Objective: find the pressure at which the Drude plasma energy of Al2Au (antifluorite) reaches 7.70 eV within 0.02 eV. Each run is a PBEsol calculation in GPAW 26.7.0. Runs are available only at the following settings: 0, 5, 10 and 20 GPa.

First run: setting 0 GPa, result 7.60 eV. The initial run, at the outermost available setting, gave a value that is too low. One side of the range is left. 10 GPa is tried next and yields 7.78 eV. Assuming a linear dependence between the last two runs gives 5.6 GPa. The closest setting available, 5 GPa, yields 7.71 eV. The tolerance is met. No further runs are made.